We search 11 crystals of space group P-3m1 for an elastic constant C44 of 59.77 GPa, within 2.00 GPa, calculating one candidate at a time with PBE in VASP 6.6.1. For each candidate, the volume per atom from earlier calculations is given in the table.

\begin{tabular}{lr}
\hline
candidate & volume per atom (Å³) \\
\hline
Na3I2Cl & 30.545 \\
Fe2Ni9Pt & 11.505 \\
MgCd2Se2S & 21.799 \\
SrMg2Bi2 & 32.693 \\
CeCuSnH & 17.921 \\
LuYO3 & 13.211 \\
K2BaS2 & 33.349 \\
ZnPb2Se3 & 26.187 \\
CaMg2Bi2 & 30.804 \\
BaMg2Bi2 & 34.988 \\
CeCuGeH & 15.682 \\
\hline
\end{tabular}

Since earlier results for crystals of space group P-3m1 mostly pair a larger volume per atom with a lower elastic constant C44, the candidates are chosen accordingly. We start with ZnPb2Se3, which gives 18.25 GPa. This is too low, so a crystal with a smaller volume per atom is next: LuYO3, with a volume per atom of 13.211 Å³. It gives 81.83 GPa. A straight line through the last two results puts the target at a volume per atom of about 17.713 Å³. Of the remaining candidates, CeCuSnH comes nearest (17.921 Å³) and gives 60.43 GPa. With a result inside the tolerance, this is the crystal sought, found after three runs.